## Adjusting the biaxial strain in the (0001) plane to obtain a chosen mean nearest-neighbour distance for InAg (P3m1)

To find the biaxial strain in the (0001) plane at which InAg (P3m1) has a mean nearest-neighbour distance of 2.930 Å, within 0.001 Å, a series of r2SCAN calculations was run in VASP 6.6.1. Only the settings 0, +0.8, +1.6 and +2.4 % were available for the runs.

A first calculation at +2.4 % returns 2.922 Å.

The opening run sat at one end of the available settings, and the value it produced was too low. The remaining candidates all lie on one side, so +0.8 % comes next. Its result is 2.930 Å. That value is close enough to the target of 2.930 Å, and no further runs are needed.